Looking through crystals that contain fluorine for the right minimum direct gap

Using FLEUR with LDA, I went through 8 crystals that contain fluorine one at a time to find one with a minimum direct gap of 2.9 eV, within 0.1 eV. The geometries used here were relaxed with rev-vdW-DF2 first. Known mean atomic mass for all candidates:

| candidate | structure | mean atomic mass (u) |
|---|---|---|
| Sn4AsClF4 | Cm | 66.1 |
| LiF | I4/mmm | 13.0 |
| PtAsF | P3m1 | 96.3 |
| PbBrF | P4/nmm | 102.0 |
| Sn2OF2 | C2/m | 58.3 |
| GeF2 | rutile | 36.9 |
| GeF2 | Pnma | 36.9 |
| TlF | P4/nmm | 111.7 |

For crystals that contain fluorine, previous results show the minimum direct gap is mostly smaller where the mean atomic mass is higher. We use this to pick the next candidate. Sn2OF2 goes first and comes out at 2.5 eV. The result is below the target, so the next candidate should have a lower mean atomic mass. GeF2 (rutile) has 36.9 u and comes out at 2.9 eV. This crystal fits the target of 2.9 eV. The search ends here.